The aim is to find, among 14 crystals of two elements, one with a minimum direct gap of 1.54 eV, to within 0.20 eV. Candidates are calculated one after another with PBEsol, using GPAW. The crystal structures were relaxed beforehand with r2SCAN, a different method from the one used for these values. The table below gives the known mean atomic mass of each candidate.

| candidate | mean atomic mass (u) |
|---|---|
| GeO2 (Fd-3m) | 34.88 |
| WO3 (ReO3 type) | 57.96 |
| MgS (wurtzite) | 28.18 |
| SiO2 (Fd-3m) | 20.03 |
| Ga2O3 (Cmcm) | 37.49 |
| CaC2 (I4/mmm) | 21.37 |
| NbO2 (I4_1/a) | 41.63 |
| GeO2 (P4_12_12) | 34.88 |
| GaAs (zinc blende) | 72.32 |
| GeC5 (P3m1) | 22.11 |
| AlN (zinc blende) | 20.49 |
| BaC2 (I4/mmm) | 53.78 |
| SiO2 (P6_222) | 20.03 |
| BeO (P4_2/mnm) | 12.51 |

For crystals of two elements, earlier results suggest that mean atomic mass and minimum direct gap move in opposite directions: a higher mean atomic mass usually means a smaller minimum direct gap. This is how the candidates are chosen.

For GaAs, the first candidate, the result is 0.46 eV.

The result is too low. We move to a crystal with a lower mean atomic mass, WO3 (57.96 u), which gives 1.57 eV.

The result is within the tolerance. This is the crystal we were searching for.